For 13 crystals of space group I-4m2, the question is which one has a formation energy of −3.1999 eV/atom, give or take 0.1000 eV/atom. The formation energy of each candidate is calculated in turn with PBE in VASP 6.6.1.

Listed below is the mean nearest-neighbour distance of the candidates, as found in earlier calculations.

| candidate | mean nearest-neighbour distance (Å) |
|---|---|
| Al5SbAs2P2 | 2.47 |
| SmGa3Au | 2.71 |
| TiPtRuSi2 | 2.46 |
| Y2AsPO8 | 1.75 |
| In3Sb2P | 2.75 |
| ZrHfSi2O8 | 1.72 |
| Li2MnFeO4 | 2.00 |
| In5SbAs2P2 | 2.66 |
| In5Sb4As | 2.82 |
| GaB2P3 | 2.07 |
| Ga5SbAs2P2 | 2.47 |
| GaInGeSe4 | 2.65 |
| Al3Sb2N | 2.35 |

Guided by earlier results for crystals of space group I-4m2, the search assumes that a larger mean nearest-neighbour distance mostly means a higher formation energy.

1. First in line is SmGa3Au, with a formation energy of −0.5531 eV/atom.
2. Too high. The search turns to Y2AsPO8, whose mean nearest-neighbour distance of 1.75 Å is smaller, and finds −2.7170 eV/atom.
3. The result exceeds the target. Moving to a smaller mean nearest-neighbour distance, the next candidate is ZrHfSi2O8 (1.72 Å), which gives −3.1755 eV/atom.

With this result, the search has found its crystal.